# Searching crystals that contain iron for a target effective electron mass

Among 9 crystals that contain iron, the aim is to find one with an effective electron mass of 0.32 mₑ, within 0.02 mₑ, by calculating the effective electron mass with LDA in GPAW 26.7.0 for one candidate after another. The table below summarises the minimum direct gap of the candidates, known from earlier calculations.

| candidate | minimum direct gap (eV) |
|---|---|
| TaFeSb (half-Heusler) | 1.598 |
| Sr2FeH6 (Fm-3m) | 1.204 |
| BaMgFeH6 (F-43m) | 1.351 |
| Mg2FeH6 (Fm-3m) | 1.792 |
| FeS2 (Pnnm) | 1.270 |
| BaCdFeH6 (F-43m) | 1.467 |
| BaSrFeH6 (F-43m) | 1.154 |
| Ca2FeH6 (Fm-3m) | 1.334 |
| BaCaFeH6 (F-43m) | 1.200 |

Among crystals that contain iron, a larger minimum direct gap has mostly gone with a smaller effective electron mass in earlier results, and this guides the search.

First comes BaSrFeH6, with an effective electron mass of 1.40 mₑ.

Too high a result calls for a larger minimum direct gap, and TaFeSb, with 1.598 eV, gives 0.33 mₑ.

The crystal thus meets the target within the tolerance, and the search ended.